A crystal of specified electron affinity from films with (10-10) faces

The 14 films with (10-10) faces are searched for an electron affinity of 4.7 eV, within 0.1 eV, by calculating one candidate at a time with HSE06 in VASP. Geometries come from a prior relaxation with PBEsol. Earlier calculations provide the band gap of every candidate, listed below.

```
candidate          crystal structure                     film  band gap (eV)
Zn3Te2Se(10-10)                    –  11 Å, Se at the surface           2.52
MgZnSe2(10-10)                P6_3mc                    3.5 Å           3.60
AlAs(10-10)                 wurtzite                   10.4 Å           2.25
Sn3N4(10-10)                  P6_3/m                    7.6 Å           0.42
LiBr(10-10)                 wurtzite                   14.3 Å           6.12
Al2S3(10-10)                    R-3c                    7.0 Å           3.23
Al3GaIn2N6(10-10)                  –   9 Å, In at the surface           2.19
ZnHgSe2(10-10)                P6_3mc                    7.2 Å           1.52
Zn3Se2S(10-10)                     –   10 Å, S at the surface           3.06
HgSe(10-10)                 wurtzite                   15.1 Å           0.77
ScGaO3(10-10)               P6_3/mmc                   11.4 Å           2.61
Sc2Al3GaN6(10-10)                  –   9 Å, Sc at the surface           2.89
InN(10-10)                  wurtzite                   12.3 Å           0.91
GaInO3(10-10)               P6_3/mmc                   11.5 Å           2.53
```

For films with (10-10) faces, earlier results link a larger band gap mostly to a smaller electron affinity. The search uses this to choose candidates.

The first candidate is Al2S3(10-10), with an electron affinity of 3.7 eV. Too low, hence a smaller band gap. Al3GaIn2N6(10-10), at 2.19 eV, gives 3.6 eV. The result for Al3GaIn2N6(10-10) goes the wrong way, showing that band gap is not all that counts. The search continues. Since the value is too low, the search moves to a smaller band gap: InN(10-10) (0.91 eV), giving 4.8 eV. With the result inside the tolerance of the target, this crystal is the one sought. The search took three runs.